This entry records a search among 10 crystals of the Cu3Au type for a density of states near the Fermi level of 0.295 states/eV per atom, within 0.009 states/eV per atom. I run PBE+SOC in Elk for one candidate at a time. Before these calculations I relaxed the structures with PBE. For each candidate the table gives the known mean atomic mass.

| candidate | mean atomic mass (u) |
|---|---|
| Ag3Au | 130.15 |
| NbZn3 | 72.26 |
| Ag3Hg | 131.05 |
| VZn3 | 61.77 |
| ZnAg3 | 97.25 |
| ScIn3 | 97.35 |
| ScAl3 | 31.48 |
| MnZn3 | 62.77 |
| MgAg3 | 86.98 |
| ScGa3 | 63.53 |

Earlier results for crystals of the Cu3Au type show that those with a higher mean atomic mass mostly have a lower density of states near the Fermi level. I use this to guide the choice. My first calculation is for ScGa3. The result is 0.420 states/eV per atom. To bring the value down I go to a higher mean atomic mass: ScIn3 at 97.35 u gives 0.498 states/eV per atom. With ScIn3 the value went the wrong way, contrary to the rule of thumb. The mean atomic mass alone does not decide it, and I go on. To bring the value down I go to a higher mean atomic mass: Ag3Hg at 131.05 u gives 0.288 states/eV per atom. That matches the target of 0.295 states/eV per atom, so the search ends here after three runs.